At which share of Si replaced by Ge does the density of Pd2Si (P-62m) come to 10.2 g/cm³, within 0.1 g/cm³? This is answered by MACE-MPA-0 calculations carried out in MACE 0.3.16. The settings available for runs are limited to 0, 33.3, 66.7 and 100 %.

Starting at 66.7 %, the result is 9.9 g/cm³. Since the result is too low and one run does not show the direction, 0 % is tried next. The result is 9.2 g/cm³. The linear estimate based on the last two runs is 95 %. Taking the nearest available setting, 100 %, yields 10.2 g/cm³. The target of 10.2 g/cm³ is thus met within the tolerance, and the search is concluded after three runs.

For reference, the runs are tabulated below in the order of execution.

```
share replaced (%)  density (g/cm³)
66.7                            9.9
0                               9.2
100                            10.2
```